Which of 12 crystals of three elements has a volume per atom of 16.57 Å³, within 0.70 Å³? I calculated the volume per atom with rigid-ion Morse in LAMMPS, one candidate at a time.

Below, each candidate is listed with its known mean atomic mass.

| candidate | structure | mean atomic mass (u) |
|---|---|---|
| ZrSnO4 | Pnc2 | 45.66 |
| MgZn4O5 | P6_3mc | 36.58 |
| TiSnO4 | F-43m | 38.43 |
| TiGeO4 | Pmn2_1 | 30.75 |
| Mg4ZnO5 | Immm | 24.26 |
| Sr4ZrO6 | R-3c | 48.88 |
| TiSnO4 | P-3m1 | 38.43 |
| MnZnO2 | P3m1 | 38.08 |
| SrZrO3 | I4/mcm | 45.37 |
| Mg4MnO5 | R-3m | 23.22 |
| Mg3ZnO4 | P4/mmm | 25.29 |
| MgSiO3 | R3c | 20.08 |

I relied on a trend seen in earlier results for crystals of three elements: where the mean atomic mass is higher, the volume per atom is mostly larger as well. I started with ZrSnO4, which gives 12.25 Å³. The result lies below the target, so the next candidate was Sr4ZrO6, with a higher mean atomic mass of 48.88 u. Its result is 16.26 Å³. This crystal is the one I was looking for.